We look for the pressure at which NbN (WC type) has a density of 8.27 g/cm³, within 0.01 g/cm³, using r2SCAN calculations in GPAW. Calculations are available only at the following settings: 0, 3, 6, 9 and 12 GPa.

The search begins at 0 GPa, with a result of 8.20 g/cm³. So far the result is too low. It is known that pressure raises the density. The search therefore continues with 3 GPa and obtains 8.28 g/cm³. This lies within the tolerance of the target, so the search ends after two runs. The runs, interpolated, give about 2.63 GPa as the setting for exactly 8.27 g/cm³.